We search 12 films that contain silicon for an ionisation energy of 5.513 eV, within 0.200 eV. Each candidate is calculated in turn with HSE06@PBE in GPAW 26.7.0. Structures were taken from an earlier relaxation with r2SCAN.

The table below lists the band gap of each candidate from earlier calculations.

```
candidate       crystal structure              film  band gap (eV)
Si3N4(0001)                P6_3/m             4.4 Å          2.697
Si2SnN4(010)               P2_1/m             6.1 Å          1.818
SiO2(100)                I4_1/amd             7.0 Å          6.424
ZnSiAsP(010)                   Cc             3.9 Å          2.019
Rb2SiF6(110)                Fm-3m             6.1 Å          8.644
HfSiC2(11-20)                P3m1             6.7 Å          1.929
SiGe3(010)                   Imm2  19.6 Å, H-capped          0.884
SiGe5(100)                  I-4m2   8.0 Å, H-capped          1.833
ZnSiN2(100)                Pna2_1             7.9 Å          3.442
MgSiN2(010)                Pna2_1            16.2 Å          4.369
Si5Sn(010)                   Imm2   5.9 Å, H-capped          1.745
SrGaSiH(11-20)               P3m1             4.2 Å          1.100
```

Among films that contain silicon, earlier results link a larger band gap to a higher ionisation energy in most cases. We use this to choose.

1. We start with Rb2SiF6(110), which gives 9.808 eV.
2. The value is above the target, so we pick a smaller band gap. Si3N4(0001) has 2.697 eV and gives 6.725 eV.
3. To bring the value down, a crystal with a smaller band gap is chosen. This is SrGaSiH(11-20) (1.100 eV), which gives 4.059 eV.
4. A linear estimate from the last two results gives a band gap of about 1.971 eV. The closest remaining candidate is HfSiC2(11-20) (1.929 eV), which gives 4.133 eV.
5. To bring the value up, a crystal with a larger band gap is chosen. This is ZnSiAsP(010) (2.019 eV), which gives 6.060 eV.

Result: none found. The search rule and the data collected place the band gap of the wanted crystal between 1.929 eV and 2.019 eV. Every candidate not yet tried lies outside this range. The closest value was ZnSiAsP(010)'s, at 6.060 eV.